The aim of this part was to find the biaxial strain in its plane at which the minimum direct gap of GeSe (single layer) reached 1.24 eV, within 0.03 eV. To answer this, calculations were run with GLLB-SC in GPAW. For the geometry, structures that had previously been relaxed with PBEsol were used. The only settings at which runs could be carried out were -1.5, 0, +1.5 and +3 %.

I started at 0 %, which gave 1.51 eV. The value was above the target. Since one run could not show the direction, a second run was made at +3 %, which gave 1.90 eV. The last two runs, joined by a straight line, pointed to about -2.1 %. Since the nearest available setting was -1.5 %, the run was made there. It gave 1.26 eV. This met the target of 1.24 eV within the tolerance, so the search was complete.